Which of 15 crystals that contain antimony has a shear modulus of 14 GPa within 1 GPa is determined by MACE-MPA-0 calculations in MACE, one candidate at a time. The table lists the volume per atom of the candidates, taken from earlier calculations.

```
candidate,structure,volume per atom (Å³)
AlSbP2,Cm,24.16
In5Au3Sn3Sb,Amm2,27.11
AlIn3Sb3N,R3m,28.00
Ga6Sb5As,P3m1,28.84
Al4SbAs2P,Pm,23.93
AlIn2Sb3,I-4m2,33.84
In3Cu3Sb2,Pmm2,22.93
AlB3Sb2As2,Pm,18.53
AlGa4Sb2As3,Cm,25.91
InSb,rock salt,28.59
Al4InSbAs4,Imm2,25.69
Y2Mn2AlSb,Amm2,21.46
Cd6Sb3As,R-3m,30.74
InCo2Sb,C2/m,16.68
ScNbAlGaSb2,Cm,20.01
```

In crystals that contain antimony, earlier results link a larger volume per atom mostly to a lower shear modulus. This trend guides which candidate comes next.

1. We start with Al4InSbAs4, which gives 28 GPa.
2. Too high, so we move to a larger volume per atom: Cd6Sb3As, with 30.74 Å³, gives 5 GPa.
3. A linear estimate from the last two results gives a volume per atom of about 28.76 Å³. The closest remaining candidate, Ga6Sb5As at 28.84 Å³, yields 26 GPa.

The search closes without a hit. Its rule and the data so far call for a volume per atom in the range 28.84 Å³ to 30.74 Å³ to reach 14 GPa. No untried candidate lies in that range. The best result, from three runs, was 5 GPa for Cd6Sb3As.